I look for the biaxial strain in the (001) plane that gives GaRu (CsCl type) an in-plane stress of 1.76 GPa, within 0.50 GPa. Method: HSE06, run in VASP. Only -1.5, -0.75, +0.75 and +1.5 % can be computed, so I stay with those.

First run, at -0.75 %: -2.06 GPa. The value so far is too low. Since more stretching needs more tensile stress, I moved to +1.5 %, which gave 4.91 GPa.

The last two points, joined by a straight line, put the target near +0.48 %. Closest available: +0.75 %. It gives 1.95 GPa. This is close enough to 1.76 GPa. The search ends after three runs.